## Finding the pressure that gives BeSO4 (I-4) a chosen mean nearest-neighbour distance

Calculations with PBE, run in VASP, can tell us at which pressure the mean nearest-neighbour distance of BeSO4 (I-4) comes to 1.503 Å, within a tolerance of 0.001 Å. It helps to keep in mind that the calculations cover just 0, 4, 8, 12 and 16 GPa, and nothing beyond these settings.

Starting at 0 GPa, the calculation returns 1.507 Å. The value so far is too high. Since pressure usually brings the atoms closer together, the next setting to try is 8 GPa, on the side this points to. It gives 1.499 Å.

The last two points, joined by a straight line, suggest about 4.0 GPa. So the next run is at 4 GPa, the nearest setting, with a result of 1.503 Å. This is close enough to the target of 1.503 Å, so the search stops after three runs.

The table below lists every run described above, in the order in which it was carried out.

| pressure (GPa) | mean nearest-neighbour distance (Å) |
|---|---|
| 0 | 1.507 |
| 8 | 1.499 |
| 4 | 1.503 |